**A target density among crystals of space group P-6m2**

Calculations with PBEsol in SIESTA are used to find which of 9 crystals of space group P-6m2 reaches a density of 4.691 g/cm³, within 0.200 g/cm³. We go through the candidates one by one.

Each candidate comes with a known mean atomic mass, as listed here.

| candidate | mean atomic mass (u) |
|---|---|
| BaLu2Hf | 166.44 |
| TaSbS2 | 91.71 |
| Mg2Cu2AsP | 46.93 |
| Ca3NbAs2C | 53.57 |
| Al6CoAu | 52.22 |
| BaLu2Ti | 133.78 |
| Ni6WMo | 78.99 |
| BaLu2Zr | 144.62 |
| BaLu2Ta | 167.06 |

In earlier results for crystals of space group P-6m2, crystals with a higher mean atomic mass mostly show a higher density. The choice of candidate follows this trend. First in line is BaLu2Zr. The calculated density is 8.094 g/cm³. We are above the target, so the next crystal should have a lower mean atomic mass. Ni6WMo fits, with 78.99 u, and gives 11.389 g/cm³. For Ni6WMo the value went the wrong way, although the rule of thumb said otherwise. The mean atomic mass alone does not decide the outcome, and we continue. We are above the target, so the next crystal should have a lower mean atomic mass. Mg2Cu2AsP fits, with 46.93 u, and gives 4.796 g/cm³. This is within the tolerance of the target, so this crystal is the one we were looking for.